The question addressed is which pressure brings the Drude plasma energy of ZrN (rock salt) to 9.120 eV, within 0.009 eV. Answers are obtained from PBEsol calculations carried out in GPAW 26.7.0. Within this study, a crystal can be evaluated at 0, 2, 4, 6 and 8 GPa only.

A first calculation is made at 0 GPa and returns 8.960 eV.

The first run lay at the limit of the available settings, and its value is too low. Of the settings left, 2 GPa is taken next. The result is 9.009 eV.

Drawing a straight line through the two most recent points, one expects the target at roughly 6.5 GPa. The run at 6 GPa, the nearest available setting, gives 9.103 eV.

The last step brought the value closer but fell short, so the setting is advanced to 8 GPa. The result is 9.148 eV.

Although 9.120 eV lies between the results for 6 GPa and 8 GPa, which are adjacent among the available settings, neither result falls within the tolerance. Of the two, 6 GPa comes closest, with 9.103 eV. Interpolating linearly gives an estimate of about 6.8 GPa.